### Al2Os (I4/mmm): setting entropy at 298 K by share of Os replaced by Ru

Search over share of Os replaced by Ru for Al2Os (I4/mmm). Target entropy at 298 K: 22.60 J/(K·mol of atoms) ± 0.05 J/(K·mol of atoms). Method PET-OMAD-S, program UPET. We can compute at 0, 25, 50, 75 and 100 %, and at no setting in between.

The first calculation, at 75 %, returns 22.91 J/(K·mol of atoms). Result too high, direction unknown. At 100 %: 22.62 J/(K·mol of atoms). The target is met within tolerance after two runs. No further runs.